Matching a required band gap within crystals of three elements

The band gap of 11 crystals of three elements is calculated one candidate at a time, with TPSS in VASP, until one reaches 1.535 eV within 0.080 eV. The structures used here were relaxed with PBEsol in advance.

Known mean atomic mass of the candidates:

| candidate | structure | mean atomic mass (u) |
|---|---|---|
| InCuO2 | P6_3/mmc | 52.59 |
| LaSb3O8 | Cm | 52.68 |
| Si5SnC6 | P3m1 | 27.60 |
| SiGe2Pb | R3m | 95.14 |
| NiCu2Sn | Pmmn | 76.12 |
| YScO3 | R32 | 36.37 |
| ScInN2 | R-3m | 46.95 |
| ZnSnB4 | Pmmm | 37.89 |
| HfTi2N3 | I4/mmm | 52.71 |
| Li3BiO4 | Pmn2_1 | 36.72 |
| InAg7O4 | P2/m | 77.83 |

The choice is guided by earlier results for crystals of three elements: a higher mean atomic mass usually comes with a smaller band gap. Starting with YScO3 gives a band gap of 4.607 eV. The value lies above the target, so InAg7O4 is chosen for its higher mean atomic mass, 77.83 u. It yields 0.276 eV. The value falls short of the target, so the next candidate has a lower mean atomic mass. HfTi2N3, at 52.71 u, gives 0.000 eV. The result for HfTi2N3 moved away from the target, against the rule of thumb, so mean atomic mass is not all that counts. Since the result was below the target, I moved to ZnSnB4, with a lower mean atomic mass of 37.89 u, and got 0.000 eV. The result lies below the target, so Li3BiO4 is tried next, as its mean atomic mass is lower (36.72 u). It gives 1.514 eV. That is close enough to the target, and this crystal is the one looked for.